At which biaxial strain in its plane does the mean nearest-neighbour distance of SbAsN2 (single layer) come to 1.957 Å? The tolerance is 0.001 Å. Runs are done with PBE in VASP. Calculations can be done for 0, +0.75, +1.5 and +2.25 % and for no other settings.

The search starts at 0 %, which gives 1.953 Å. Stretching a crystal usually moves its atoms apart. The value so far is too low. So +0.75 % is tried next. It gives 1.958 Å.

The value is within the tolerance. The target was 1.957 Å. Runs made: two runs. An interpolated estimate for exactly 1.957 Å: about +0.600 %.